The goal is a mean nearest-neighbour distance of 2.475 Å for Pt2Si (I4/mmm), within 0.001 Å. We vary the pressure and calculate each setting with PBE in SIESTA. Only 0, 1.5, 3 and 6 GPa are available as settings for the runs.

We begin with 0 GPa, which gives 2.499 Å. So far the result is too high. We know that pressure usually brings the atoms closer together, so the next run uses 3 GPa and gives 2.487 Å. Fitting a straight line to the last two runs puts the target near 6.0 GPa. We take 6 GPa, the closest setting, which yields 2.475 Å. With 2.475 Å at 6 GPa, the search ends after three runs.